The minimum direct gap was to come to 5.1 eV, within 0.2 eV, for one of 11 crystals of space group Cmc2_1. The candidates were calculated singly with r2SCAN in VASP.

The table below lists the mean nearest-neighbour distance of each candidate, taken from earlier calculations.

```json
[
  {"candidate": "Al2O3", "mean nearest-neighbour distance (Å)": 1.7235},
  {"candidate": "RbKS3", "mean nearest-neighbour distance (Å)": 2.5440},
  {"candidate": "In4CO4", "mean nearest-neighbour distance (Å)": 2.0878},
  {"candidate": "Ga3As2P", "mean nearest-neighbour distance (Å)": 2.3898},
  {"candidate": "RbKTe3", "mean nearest-neighbour distance (Å)": 3.1460},
  {"candidate": "ScIn2N3", "mean nearest-neighbour distance (Å)": 2.1234},
  {"candidate": "Si2N2O", "mean nearest-neighbour distance (Å)": 1.6634},
  {"candidate": "ZrGeTe4", "mean nearest-neighbour distance (Å)": 2.7409},
  {"candidate": "Zn3Se2S", "mean nearest-neighbour distance (Å)": 2.3748},
  {"candidate": "LaTaO4", "mean nearest-neighbour distance (Å)": 2.0242},
  {"candidate": "Na2GeO3", "mean nearest-neighbour distance (Å)": 1.9242}
]
```

Earlier results for crystals of space group Cmc2_1 showed that those with a larger mean nearest-neighbour distance mostly had a smaller minimum direct gap. This guided the choice of candidates.

The calculation for ScIn2N3, taken first, gave 2.0 eV. The value was below the target. A smaller mean nearest-neighbour distance was needed, and Si2N2O, at 1.6634 Å, gave 5.6 eV. From the last two results, a linear estimate placed the target near a mean nearest-neighbour distance of 1.7273 Å. The candidate closest to this, Al2O3 with 1.7235 Å, gave 5.0 eV. This one fell within the tolerance and was taken as the result of the search for 5.1 eV.